### Finding the pressure that gives Ba2Hf2Te3Se3 (P-6m2) a wanted mean nearest-neighbour distance

We want the mean nearest-neighbour distance of Ba2Hf2Te3Se3 (P-6m2) to come to 2.934 Å, within 0.003 Å, by changing the pressure. Calculations with PBE in VASP show when it does. The choice is limited to 0, 1, 2, 3 and 4 GPa, the only settings at which runs can be made.

We start at 1 GPa and get 2.946 Å. The value is too high. Since pressure usually brings the atoms closer together, the next setting to try is 2 GPa, which gives 2.933 Å. That is close enough to 2.934 Å, so we stop. Between the runs, exactly 2.934 Å would lie at about 1.92 GPa, by interpolation.